To find the pressure giving SiO2 (rutile) a lattice thermal conductivity at 300 K of 89.8 W/(m K) (tolerance 1.0 W/(m K)), a series of PBEsol calculations was run in VASP 6.6.1. Permitted settings for the runs: 0, 2.5, 5 and 7.5 GPa.

A first calculation at 5 GPa yields 97.5 W/(m K). Too high. With a single point the direction is undetermined, so 0 GPa is tried next and gives 82.8 W/(m K). The linear estimate is 2.4 GPa. The next run is therefore at 2.5 GPa, and it gives 90.2 W/(m K). This is within the tolerance, and the search ends.